Dependence of the volume per atom of NbMo3 (Cmmm) on strain along [010] under uniaxial stress

Aim: to find the strain along [010] under uniaxial stress at which the volume per atom of NbMo3 (Cmmm) reaches 16.24 Å³, within 0.01 Å³. Method: r2SCAN calculations in VASP 6.6.1. Calculations can be carried out at the following settings only: -2, -1, 0, +1 and +2 %.

Starting at 0 %, the calculation yields 16.18 Å³.

At this stage the result is too low, and stretching a crystal usually gives it more volume. Setting +1 % is therefore run next. It gives 16.24 Å³. That lies within the tolerance, and no further runs are needed.